Adjustment of biaxial strain in the (0001) plane to obtain a given density in AlBN2 (R3m)

The search described here concerns the biaxial strain in the (0001) plane at which the density of AlBN2 (R3m) attains 3.284 g/cm³, allowing a deviation of 0.009 g/cm³. It relies on calculations with PBEsol, run in Quantum ESPRESSO. Calculations can be performed only at the following settings: -1.6, -0.8, 0, +0.8 and +1.6 %.

The first run, at −0.8 %, gives 3.376 g/cm³.
The result so far is too high. The relation that stretching a crystal usually lowers its density determines the side on which the search continues, and the calculation at 0 % yields 3.330 g/cm³.
The last two runs, joined by a straight line, indicate the target at roughly +0.80 %. The closest setting that can be used is +0.8 %, where the result is 3.285 g/cm³.
The target is thereby reached within the tolerance, and the search closes after three runs.